We searched 10 crystals that contain phosphorus for one with a Young's modulus of 262.8 GPa, within 8.0 GPa, computing the Young's modulus of each candidate in turn with PET-MAD-S 1.6+D3(BJ) in UPET.

The volume per atom of every candidate is available from earlier calculations and is collected here.

```
candidate    structure  volume per atom (Å³)
Al4SbAsP2         Pmm2                  22.8
BaZnPF          P4/nmm                  19.9
GaInAsP           Pmm2                  23.8
Al3As2P             Cc                  21.8
Zn2PBr            P3m1                  23.1
AlIn3SbAsP2       Pmm2                  26.5
AgPO3            Fd-3m                   9.6
LiIn3P2Te2       P-4m2                  28.4
TaNbP2            Imm2                  15.6
Al2InAsP2         P3m1                  22.7
```

Since crystals that contain phosphorus with a larger volume per atom have mostly shown a lower Young's modulus in earlier results, the candidates are chosen with this in mind.

Starting with BaZnPF, we obtain 88.3 GPa. The result is under the target, so the next choice was AgPO3, with its smaller volume per atom of 9.6 Å³. It gives 263.1 GPa. The result falls within the tolerance, so this is the crystal the search was looking for.